## Finding the biaxial strain in the (001) plane that gives Rb2CuCl4 (Cmce) a chosen volume per atom

At which biaxial strain in the (001) plane does the volume per atom of Rb2CuCl4 (Cmce) reach 27.37 Å³, within 0.08 Å³? We answer this with calculations using PBEsol in VASP. Only a fixed set of settings is available. These are -1, 0, +1 and +2 %.

We start at 0 %. The result is 27.20 Å³.

The last result was too low. The next step follows from the fact that stretching a crystal usually gives it more volume. We therefore try +2 %. The run gives 28.05 Å³.

The target lies between the results at 0 % and +2 %. So the next run is at +1 %, between the two. It gives 27.58 Å³.

The settings 0 % and +1 % sit next to each other, and 27.37 Å³ lies between their results. The tolerance is not met by either. The nearest result is 27.20 Å³, from 0 %. A straight line through both results crosses 27.37 Å³ at about +0.4 %.